Among 11 crystals that contain germanium, one with a density of states near the Fermi level of 0.84 states/eV per atom (within 0.01 states/eV per atom) is sought. Candidates are calculated one after the other with LDA in GPAW 26.7.0. The structures used were not relaxed with the present method but had been relaxed earlier with PBE+D3(BJ). The known values of mean atomic mass for all candidates are given in the following table.

| candidate | mean atomic mass (u) |
|---|---|
| GeSeS (P3m1) | 61 |
| WGe2 (I4/mmm) | 110 |
| MgGeI2O2 (Pmm2) | 64 |
| VRhGe2Te6 (R3) | 106 |
| Ge2TeSeS2 (P3m1) | 69 |
| GeSeS (P-3m1) | 61 |
| GeSnTeSe3 (P3m1) | 93 |
| GePbI6 (P312) | 130 |
| GeSe2 (CdI2 type) | 77 |
| CoAg2GeO4 (P-3m1) | 51 |
| Al2GePbO6 (P-3m1) | 43 |

Earlier results for crystals that contain germanium indicate that those with a higher mean atomic mass mostly have a higher density of states near the Fermi level, and the choice was guided by this.

1. Starting with GeSeS (P-3m1), a value of 0.23 states/eV per atom is found.
2. To bring the result up, GePbI6 was tried, having a higher mean atomic mass of 130 u. It gives 0.83 states/eV per atom.

The result lies within tolerance, so this is the crystal being searched for.